Finding the pressure that gives MoSbBr (P-6m2) the wanted lattice parameter a

For MoSbBr (P-6m2), the lattice parameter a is to be brought to 3.220 Å, within 0.002 Å, by varying the pressure. Calculations with LDA in CP2K supply the values. No setting other than 0, 1, 2 and 3 GPa is available for a run.

The search begins at 0 GPa, which gives 3.232 Å. The current result is too high, and pressure usually shortens the lattice parameters. This points to 1 GPa as the next setting. The run there gives 3.220 Å. This meets the tolerance. The search is complete.